Screening of crystals of space group Immm for a prescribed electron–phonon coupling constant

The search covers 13 crystals of space group Immm, with a target electron–phonon coupling constant of 0.254 and a tolerance of 0.009. Calculations are made with r2SCAN in the unnamed code, one candidate at a time.

From previous calculations, the Fermi velocity is available for each candidate. These values are given below.

```
candidate  mean Fermi velocity (×10⁵ m/s)
VMo3                                 6.88
PdRh2                                3.19
NbMo3                                7.36
PtRh2                                4.10
Rh2Ir                                5.13
WMo3                                 7.38
Au2Pt                                8.45
PtRu2                                5.06
NiRh2                                2.80
TiMo3                                5.07
Rh2Ru                                5.18
Cu2Rh                                3.19
Cu2Ru                                3.85
```

The choice is guided by a trend seen in earlier results for crystals of space group Immm: as the Fermi velocity rises, the electron–phonon coupling constant mostly falls.

TiMo3 is calculated first, giving 0.319.

Too high. A higher Fermi velocity is chosen next, that of Rh2Ru (5.18 ×10⁵ m/s), which yields 0.420.

Contrary to the rule of thumb, Rh2Ru lies further from the target, which shows that the Fermi velocity alone does not decide. The search goes on. Since the value is too high, Au2Pt is calculated next for its higher Fermi velocity of 8.45 ×10⁵ m/s. The result is 0.129.

From a straight line through the two latest results, a Fermi velocity of about 7.05 ×10⁵ m/s is expected. Of the remaining crystals, VMo3 (6.88 ×10⁵ m/s) is nearest, giving 0.252.

The search among the crystals ends here, since this one fulfils the condition.